Using r2SCAN in VASP 6.6.1, we vary the share of C replaced by N for Si5GeC4 (Cm) until its lattice parameter a comes to 10.6936 Å, within 0.0100 Å. The set of possible settings is limited to 0, 8.33, 12.5 and 25 %.

At 0 %, the first result is 10.7722 Å. An extreme setting was used first, and the result was too high. The remaining candidates all lie on one side of it. Next is 8.33 %, with a result of 10.7371 Å. The step helped but did not go far enough. At 25 %, further along, the result is 10.6542 Å. A straight line through the two latest results hits the target at about 17.1 %. The closest setting is 12.5 %, with a result of 10.7192 Å. Neither 12.5 % nor 25 % gives a result within the tolerance, although the target of 10.6936 Å lies between them and no setting lies between the two. Of these, 12.5 % is closest, with 10.7192 Å. Drawing a straight line between the two results, the target would be reached at about 17.4 %.

Here is the full list of runs, kept in the order in which they were made.

| share replaced (%) | a (Å) |
|---|---|
| 0 | 10.7722 |
| 8.33 | 10.7371 |
| 25 | 10.6542 |
| 12.5 | 10.7192 |